# Finding a formation energy match among crystals of space group F-43m

Goal: among 12 crystals of space group F-43m, find one with a formation energy of −2.11 eV/atom, within 0.10 eV/atom. Formation energy is calculated one candidate at a time with PBEsol in VASP 6.6.1.

For each candidate, mean nearest-neighbour distance is already known from earlier calculations:

| candidate | mean nearest-neighbour distance (Å) |
|---|---|
| NaLaTaFeO6 | 2.05 |
| MnNiRhGe | 2.55 |
| LiMgIn2 | 3.05 |
| MgZrInIr | 2.84 |
| AlNiRu2 | 2.55 |
| AgAu2Bi | 2.95 |
| InCu4Ag | 2.59 |
| MgZnO2 | 1.97 |
| BaSrZrVO6 | 2.12 |
| NbMnAlCo | 2.55 |
| MnNiPtGe | 2.59 |
| ZrCo4Mo | 2.49 |

The choice follows a trend seen before in crystals of space group F-43m. A larger mean nearest-neighbour distance there mostly means a higher formation energy. Starting point LiMgIn2, result −0.12 eV/atom. The result is above target, so ZrCo4Mo, with a smaller mean nearest-neighbour distance of 2.49 Å, is next. It gives −0.13 eV/atom. This is too high, so a crystal with a smaller mean nearest-neighbour distance comes next: MgZnO2, whose mean nearest-neighbour distance is 1.97 Å. It gives −2.09 eV/atom. Target met. This crystal ends the search after three runs.